Which of the crystals of space group Cm has the wanted longitudinal speed of sound?

Which of 11 crystals of space group Cm has a longitudinal speed of sound of 3.80 km/s, within 0.20 km/s? The longitudinal speed of sound is calculated with PET-MAD-S 1.6 in UPET 0.3.1, one candidate at a time. Known from earlier calculations, the mean nearest-neighbour distance of each candidate is given in the following table.

```
candidate,mean nearest-neighbour distance (Å)
Rb2K2Se3S3,2.6650
Zr2Ta4WC7,2.2290
Al2GaCd3Sb3Te3,2.7065
TaWMo2As6,2.5267
Hf2Nb3CN4,2.1919
Ta3VB4,2.1060
TaWO3,2.0739
SiGe8Sn,2.4557
Al3GaB2P6,2.1474
Al2InB3N6,1.6582
TaNbAsN,2.3484
```

In earlier results for crystals of space group Cm, crystals with a larger mean nearest-neighbour distance mostly show a lower longitudinal speed of sound. That is the rule used here to select candidates.

1. We start with Ta3VB4. Its longitudinal speed of sound comes out as 6.52 km/s.
2. With the value above the target, TaWMo2As6 is chosen for its larger mean nearest-neighbour distance of 2.5267 Å. It yields 4.55 km/s.
3. Taking a straight line through the last two points, the target falls at a mean nearest-neighbour distance of about 2.6869 Å. Nearest among the rest is Al2GaCd3Sb3Te3 at 2.7065 Å, giving 3.67 km/s.

The search among the candidates therefore ends with this crystal, whose result lies within the tolerance.